We ask at which biaxial strain in the (11-20) plane the strain normal to the plane of TiZnO3 (R-3) reaches -1.867 %, within 0.200 %. We answer this with MACE-MPA-0 calculations in MACE. Calculations are available only at -2.4, -1.2, +1.2 and +2.4 %.

The initial setting is -2.4 %. It yields 2.054 %. The current result is too high. It is known that a crystal that is stretched in a plane usually gets thinner across it. This points to -1.2 %, which yields 1.016 %. Fitting a straight line to the last two points gives roughly +2.1 %. The nearest setting we can use is +2.4 %. It returns -1.795 %. The target, -1.867 %, is thus met within the tolerance. In total the search took three runs.